The question for this part of the work was at what biaxial strain in the (100) plane the mean nearest-neighbour distance of TiWO4 (Pmmm) comes to 1.951 Å, within 0.002 Å. We answered it with PET-OMAD-S calculations in UPET 0.3.1. The set of settings we were able to run comprises -1.5, 0, +1.5 and +3 % and nothing else.

We began at 0 % and obtained 1.962 Å. Since stretching a crystal usually moves its atoms apart, and the value found so far was too high, the search shifted to −1.5 %, where the result was 1.950 Å. This lies within the tolerance, so the search ended here after two runs. By interpolation between the runs, exactly 1.951 Å corresponds to a setting of about −1.37 %.